# Matching a wanted maximum zone-centre phonon frequency without LO shift within crystals of four elements

The search covers 12 crystals of four elements. Target: a maximum zone-centre phonon frequency without LO shift of 319.82 cm⁻¹, within 20.00 cm⁻¹. Each candidate is calculated in turn, with PBE in VASP.

Each candidate has a volume per atom from earlier calculations. These are listed below.

```
candidate   structure  volume per atom (Å³)
TaMnAlNi        F-43m                 13.39
AlGaBiSb         Pmm2                 31.76
Ti2GaCuO6          R3                 10.48
MgZn2CdTe4         Cm                 32.33
AlCuWMo         F-43m                 14.89
Mg2HfTiO6        P4mm                 13.51
MgZnSn2O6          R3                 11.80
SrTi2PbO6        I4mm                 12.85
TaAlPb2O6      P4/mmm                 12.57
Sr2HfPbO6       Fm-3m                 14.87
LiMgHgPd        F-43m                 17.32
NbAlPb2O6      P4/mmm                 12.53
```

For crystals of four elements, volume per atom and maximum zone-centre phonon frequency without LO shift tend to move in opposite directions. Earlier results show a larger volume per atom mostly paired with a lower maximum zone-centre phonon frequency without LO shift. This steers the choice.

Ti2GaCuO6 is calculated first. It gives 666.58 cm⁻¹.

The result is too high. Next is LiMgHgPd, with a larger volume per atom (17.32 Å³). It gives 325.80 cm⁻¹.

This is the crystal sought. The search ends.